Which biaxial strain in the (010) plane yields a volume per atom of 13.59 Å³ (within 0.02 Å³) for CoNi2PdSi8 (Cm)? We answer with r2SCAN calculations in VASP. Runs are possible at -0.8, 0, +0.8 and +1.6 %, and at no other setting.

The first run, at 0 %, gives 13.47 Å³. We know that stretching a crystal usually gives it more volume. With the current value too low, this points to +1.6 %, which yields 13.72 Å³.

Through the last two results, a straight line hits the target near +0.77 %. At +0.8 %, the nearest setting we can use, we get 13.59 Å³. This matches the target 13.59 Å³ within the tolerance, so no further run is needed. The search uses three runs.

The table lists every run described above, in the order in which we make them.

| strain (%) | volume per atom (Å³) |
|---|---|
| 0 | 13.47 |
| 1.6 | 13.72 |
| 0.8 | 13.59 |